We search for the share of Ti replaced by Sn that brings the volume per atom of TiO2 (I4_1/amd) to 14.17 Å³ ± 0.10 Å³, using PET-OMat-S in UPET. No settings other than 0, 25, 50, 75 and 100 % can be run.

Starting from 50 % gives 13.09 Å³. This is too low, and one run does not show which way to go. A second run at 100 % gives 14.20 Å³. This is within the tolerance, so the search ends after two runs.